# Locating the thickness of a film with (110) faces at which Sc2AlN3 (I4/mmm) attains a given ionisation energy

For Sc2AlN3 (I4/mmm), the thickness of a film with (110) faces is sought at which the ionisation energy equals 3.917 eV to within 0.005 eV. The calculations employ rev-vdW-DF2 and were run in VASP. Structural relaxation had been carried out in advance with PBE, and the resulting geometries were used as given. Only the settings 4.4, 6.6, 8.8 and 11 Å are open to calculation in the present work.

The initial run was made at 4.4 Å and produced 3.817 eV. The starting setting was the most extreme one available. Its value fell short of the target. Settings on the far side do not exist, so the search moved the other way. With 6.6 Å, the value is 3.885 eV. As the last step did not go far enough, though in the right direction, the next setting was 8.8 Å. It produced 3.890 eV. The direction of the last step was correct, but its size was not sufficient. Proceeding further to 11 Å gave 3.920 eV. The tolerance is met, and the search is accordingly closed.

The following table records each of these runs in the sequence in which it was performed.

| thickness (Å) | ionisation energy (eV) |
|---|---|
| 4.4 | 3.817 |
| 6.6 | 3.885 |
| 8.8 | 3.890 |
| 11 | 3.920 |